Our goal is a mean nearest-neighbour distance of 2.6181 Å for CdSe (zinc blende), within 0.0008 Å, and the setting we can change is the shear strain between [001] and [110]. We find it by running Stillinger-Weber calculations in LAMMPS 22 Jul 2025. Before we look for an answer, keep in mind that calculations can only be run at a fixed set of settings, namely 0, +0.75, +1.5 and +2.25 %.

To start, we run the calculation at 0 %. It gives 2.6197 Å. With +1.5 %, the next run gives 2.6119 Å. We chose this setting because the first run, made at one end of the range, gave a value that was too high, which leaves only the settings on one side. The results at 0 % and +1.5 % lie on either side of the target. A setting between them, +0.75 %, is the natural next choice. It gives 2.6157 Å. The search ends without a matching setting. The target of 2.6181 Å lies between the results for 0 % and +0.75 %, which are neighbouring settings, but neither result is within the tolerance. The closer of the two is 0 %, with 2.6197 Å. A straight line between the two results would reach the target at about +0.30 %.